## Searching crystals that contain platinum for a target Fermi velocity

Among 11 crystals that contain platinum, which reaches a Fermi velocity of 2.964 ×10⁵ m/s to within 0.200 ×10⁵ m/s? Calculations with GPAW 26.7.0 at the PBEsol level, one crystal at a time, decide it. The table lists the volume per atom of each candidate, taken from earlier calculations.

```
candidate     structure  volume per atom (Å³)
ZnTlPt2          P4/mmm                16.261
Cu2AgPt            P4mm                13.637
Ta2PtW           P4/mmm                16.455
InCuPt     half-Heusler                17.302
CuPt          CsCl type                13.250
NbPtSi2            Pmmm                14.398
TaPt          CsCl type                16.583
CoPtW2             Pmm2                14.012
FeCo2Pt            P2/m                12.108
FePtB2             Amm2                 9.238
MnFePdPt           P4mm                13.864
```

The choice is guided by earlier results for crystals that contain platinum: where the volume per atom is larger, the Fermi velocity is mostly higher. First up is CoPtW2: 4.508 ×10⁵ m/s. Too high. Next is FeCo2Pt, with the smaller volume per atom of 12.108 Å³, giving 2.977 ×10⁵ m/s. This lies close enough to the target of 2.964 ×10⁵ m/s, which makes this crystal the answer.